At which strain along [001] under uniaxial stress does the density of Ba2SrTi3O9 (Pm) reach 5.827 g/cm³, within 0.004 g/cm³? Runs with PBEsol in the unnamed code answer this. The available settings are -2.4, -1.2, 0, +1.2 and +2.4 %. No other setting can be run.

First, +2.4 %: the run gives 5.762 g/cm³.
It is known that stretching a crystal usually lowers its density. Because the current value is too low, the next run used 0 % and obtained 5.812 g/cm³.
The last two runs, joined by a straight line, point to about -0.7 %. At -1.2 %, the nearest available setting, the result is 5.828 g/cm³.
This is within the tolerance. The search is complete after three runs.